**Ti2SnPb3O9 (Cmmm): setting the volume per atom through the choice of pressure**

I searched for the pressure that gives Ti2SnPb3O9 (Cmmm) a volume per atom of 12.31 Å³, accepting a deviation of 0.02 Å³. All runs used PBEsol with VASP 6.6.1. The available settings are limited to 0, 1.5, 3 and 4.5 GPa, so the answer has to be taken from among these.

At 3 GPa, the calculation gives 12.37 Å³. Because pressure lowers the volume per atom, and the current value is too high, the appropriate next step is 4.5 GPa. The run there gives 12.27 Å³. This concludes the search without success. The results for 3 GPa and 4.5 GPa lie on either side of the target of 12.31 Å³, and no setting exists between them, but both miss the tolerance. Closest is 4.5 GPa, which gives 12.27 Å³. Linear interpolation puts the target at approximately 3.9 GPa.